### Matching a desired elastic constant C33 within a set of crystals of space group P-6m2 that contain sulfur

Among 9 crystals of space group P-6m2 that contain sulfur, one with an elastic constant C33 of 196.16 GPa (tolerance 4.00 GPa) is sought. Candidates are calculated one after the other with r2SCAN+rVV10 in the unnamed plane-wave code. The following table lists the formation energy of each candidate, taken from earlier calculations.

| candidate | formation energy (eV/atom) |
|---|---|
| CrMoS4 | -0.8957 |
| Cu2SeS | -0.1449 |
| WMoSe2S2 | -0.8610 |
| ZrWTe2S2 | -0.7209 |
| W3MoS8 | -1.0129 |
| Ni2SeS | -0.3411 |
| WMo3S8 | -1.0506 |
| ZrMoS4 | -1.2654 |
| WMoS4 | -1.0317 |

For crystals of space group P-6m2 that contain sulfur, previous results indicate that the elastic constant C33 is mostly higher where the formation energy is higher. This trend is used to choose candidates.

1. For W3MoS8, the first crystal calculated, the result is 48.81 GPa.
2. The result lies below the target. We therefore move to a higher formation energy and calculate Ni2SeS (-0.3411 eV/atom), which yields 194.06 GPa.

This is the crystal that was looked for, so the search ends here.